# Screening crystals that contain chlorine for a target longitudinal speed of sound

Among 17 crystals that contain chlorine, the aim is a longitudinal speed of sound of 3.106 km/s (tolerance 0.100 km/s). Candidates are calculated one by one using PET-MAD-S 1.6 in UPET 0.3.1.

The candidates and their mean nearest-neighbour distance, as obtained in earlier calculations, are:

| candidate | structure | mean nearest-neighbour distance (Å) |
|---|---|---|
| TlHgCl3 | cubic perovskite | 2.843 |
| Ba4ClF7 | Pm | 2.623 |
| Na2LiBr2Cl | P3m1 | 2.803 |
| Cs2NaLaCl6 | Fm-3m | 2.960 |
| Li2BrCl | P4/mmm | 2.649 |
| Li2ClF | P4/mmm | 2.301 |
| Cs2Cd2Br3Cl3 | R-3m | 2.909 |
| RbKSr2Cl6 | Cmmm | 2.959 |
| Rb2ClF | P4/mmm | 3.123 |
| NaLiBrCl | R3m | 2.710 |
| ZrBN2Cl | I-4m2 | 1.797 |
| LuYCl6 | Fm-3m | 2.596 |
| Na2LiSc3N3Cl3 | Cm | 2.342 |
| Na3LiAgBr2Cl3 | Imm2 | 2.771 |
| Cs2LaAgCl6 | Fm-3m | 2.961 |
| NaCuICl | P4/mmm | 2.772 |
| Ca2Cl3F | Pmn2_1 | 2.551 |

Among crystals that contain chlorine, previous calculations indicate that those with a larger mean nearest-neighbour distance tend to have a lower longitudinal speed of sound. The search uses this trend.

First, Ca2Cl3F is calculated, yielding 4.564 km/s. To lower the result, the search moves to a larger mean nearest-neighbour distance with Cs2Cd2Br3Cl3 (2.909 Å), which gives 3.390 km/s. Linear estimation gives a mean nearest-neighbour distance of about 2.996 Å for the target. Among the candidates left, Cs2LaAgCl6 lies nearest at 2.961 Å, and its result is 3.138 km/s. No further candidates need to be examined, since this crystal meets the tolerance.